We looked for a crystal among 11 crystals of three elements whose effective hole mass is 0.16 mₑ, with a tolerance of 0.04 mₑ. Each candidate was calculated in turn with PBE in GPAW. We start from the minimum direct gaps of the candidates, which were calculated before:

```
candidate	minimum direct gap (eV)
GaAl3As4 (P-43m)	1.154
LiAg3I4 (C2/m)	1.296
Tl3BiSe3 (R3m)	0.986
K4I3Cl (Pm-3m)	4.063
HfSi5N8 (R-3m)	1.865
Zn3CdS4 (P3m1)	1.491
GaAl3As4 (Pm)	1.054
ZnCd3Te4 (P-43m)	0.700
B2PN (P-4m2)	0.472
TiPb3F10 (Pmmm)	2.008
ZrSO (P2_13)	3.081
```

Our choice was guided by earlier results for crystals of three elements, where those with a larger minimum direct gap mostly also have a larger effective hole mass.

The first candidate is HfSi5N8, and its effective hole mass comes out as 0.60 mₑ.

The value is above the target, so we picked ZnCd3Te4, which has a smaller minimum direct gap (0.700 eV). Its result is 0.15 mₑ.

So this is the crystal we were looking for.